Which crystal should we pick? The candidates are 12 crystals of space group P-3m1. The goal is a density of 4.5 g/cm³, within 0.3 g/cm³. We compute the density of each candidate separately, with PBE in VASP.

The table below lists the mean atomic mass of each candidate. These values are already known.

| candidate | mean atomic mass (u) |
|---|---|
| PtIr4 | 192.8 |
| Sr3Al2O | 55.5 |
| Zr2BN3 | 39.2 |
| MgCd3O2 | 65.6 |
| Ga4Si | 61.4 |
| Si6As | 34.8 |
| Y3F2 | 60.9 |
| KF | 29.0 |
| Te2Br3 | 99.0 |
| TiCuCl2 | 45.6 |
| BaCa2P2 | 55.9 |
| La2Hf2O | 130.2 |

In earlier results for crystals of space group P-3m1, mean atomic mass and density mostly rise together. So we pick candidates by their mean atomic mass.

Our first calculation is for La2Hf2O. It gives 9.2 g/cm³. Too high, so the next pick has a lower mean atomic mass. That is Te2Br3, at 99.0 u, and it comes out at 4.5 g/cm³. This crystal is the one we were looking for.